The question is at which share of Te replaced by S the lattice parameter c of SiSbTe3 (R-3) reaches 21.258 Å, within 0.020 Å. I answer it with rev-vdW-DF2 calculations in Quantum ESPRESSO. The available runs cover 0, 33.3, 50, 83.3 and 100 %, with nothing in between.

Starting at 100 %, I get a value of 19.522 Å. A value below the target came from the very first run, which used an extreme setting. Only the settings on the opposite side are left, and 83.3 % is tried next, giving 20.089 Å. A straight line through the last two results points to about 49 %. I run 50 %, the closest setting available, and it gives 21.156 Å.

The step helps but falls short, so 0 % is next. It gives 21.315 Å. From the last two runs, a linear estimate gives about 18 %. The nearest available setting is 33.3 %, and there I get 21.263 Å. That is within the tolerance, and the search stops here.